For Mn6NiPtN2 (P4/mmm), the question is which biaxial strain in the (001) plane brings the density of states near the Fermi level to 1.19 states/eV per atom, within 0.01 states/eV per atom. This is answered by calculations with LDA in the unnamed code. Runs are limited to -2.4, -1.2, 0, +1.2 and +2.4 %, and no intermediate settings are available.

We begin at 0 %, which gives 1.16 states/eV per atom.
This is too low, and a single run does not show which way to go, so a second run is made at +2.4 %. It gives 1.24 states/eV per atom.
A straight line through the last two runs reaches the target at about +0.9 %. The nearest available setting is +1.2 %, which gives 1.19 states/eV per atom.
The result is within the tolerance of the target value, so no further runs are needed.

The following table collects all of these runs in the sequence in which they were performed.

| strain (%) | DOS within 0.2 eV of the Fermi level (states/eV per atom) |
|---|---|
| 0 | 1.16 |
| 2.4 | 1.24 |
| 1.2 | 1.19 |